Finding the share of As replaced by P that gives InAs (zinc blende) a target bulk modulus

The question here is at which share of As replaced by P the bulk modulus of InAs (zinc blende) reaches 63.47 GPa, within 0.40 GPa. We answer it with PET-MAD-S 1.6 calculations in UPET. Runs can be done at 0, 25, 50, 75 and 100 %, but not at any setting in between or beyond.

We start at 75 % and get 62.29 GPa. The value is below the target, but one run alone cannot tell us which way to move. A second run at 25 % gives 57.68 GPa. This took us further from the target, so we switch sides and run at 100 %. The result is 64.46 GPa. We stop here without a hit. The results for 75 % and 100 % bracket 63.47 GPa, and no setting lies between these two. Neither is within the tolerance. The closer one is 100 %, giving 64.46 GPa, and a straight-line estimate puts the target at about 89 %.